The question is which of 10 crystals that contain magnesium has a bulk modulus of 41.1 GPa, within 4.0 GPa. I calculate the bulk modulus with MACE-MPA-0 in MACE, one candidate at a time. The candidates and their mean nearest-neighbour distances, taken from earlier calculations, are listed below.

| candidate | structure | mean nearest-neighbour distance (Å) |
|---|---|---|
| MgCdS2 | P-3m1 | 2.6715 |
| MgSc2ZrO6 | P2_1/c | 2.0633 |
| Mg4Zn3O7 | C2/m | 2.1338 |
| Ca2MgGe2Pb | P-4m2 | 2.9650 |
| Mg6SO5 | P2/m | 2.1340 |
| Mg4PbBi2P2 | P4/mmm | 2.7215 |
| MgMoPb2O6 | Fm-3m | 2.1414 |
| Mg6ZnS7 | R-3m | 2.5930 |
| MgZnGa2In2O8 | Pm | 2.0105 |
| MgZnSn2O6 | Cm | 2.0131 |

Earlier results for crystals that contain magnesium show that those with a larger mean nearest-neighbour distance mostly have a lower bulk modulus. This relation guides the choice among the candidates.

First run: MgSc2ZrO6, giving 152.3 GPa. Above the target, so next comes Ca2MgGe2Pb, whose mean nearest-neighbour distance is larger at 2.9650 Å. It gives 35.7 GPa. That is too low, so the next candidate should have a smaller mean nearest-neighbour distance. I chose Mg4PbBi2P2, whose mean nearest-neighbour distance is 2.7215 Å. It gives 41.7 GPa. That is within tolerance of the target, so this is the crystal the search was for.